We sought the thickness of a film with (100) faces at which the mean nearest-neighbour distance of MgSiN2 (Pna2_1) reaches 1.7588 Å, within 0.0020 Å, using SevenNet-l3i5 calculations in SevenNet. Runs are available at 5.3, 8, 10.6 and 13.3 Å and at no other settings.

The initial setting of 13.3 Å results in 1.8031 Å. Since the first run was made at an extreme setting and the value obtained was too high, the remaining settings all lie on one side. Of these, 8 Å is the next, and it gives 1.7792 Å. As the value moved towards the target without reaching it, we went on to 5.3 Å, where the result is 1.7578 Å. This lies within the tolerance, and the search ends here.